To find which of 11 crystals that contain germanium reaches a minimum direct gap of 0.4 eV (within 0.1 eV), candidates were run one by one with AM05 in Quantum ESPRESSO 7.5. All geometries come from an earlier relaxation with r2SCAN. Already available for all candidates is the mean atomic mass, shown below.

```
candidate       structure  mean atomic mass (u)
SiGeO4             I4_1md                    27
Mg3ZnSi2Ge2O12         P1                    27
HfTiGe2O8            C2/m                    42
Si2GeO6              C222                    25
BaGe6N8              Imm2                    46
SiGe3O8              Cmmm                    31
SrGe6N8              Imm2                    42
GaGe2SbTe5             Cm                   108
Sc2Ge2O7             C2/m                    32
Ge3SnO8              C2/m                    39
Al2SiGeO7              Cm                    24
```

Earlier results for crystals that contain germanium show that those with a higher mean atomic mass mostly have a smaller minimum direct gap. This guides the choice of candidates.

The first candidate is Si2GeO6, and its minimum direct gap comes out as 4.8 eV. That is too high, so a crystal with a higher mean atomic mass is next: GaGe2SbTe5, with a mean atomic mass of 108 u. It gives 0.4 eV. This is the crystal the search was looking for, so it ends here.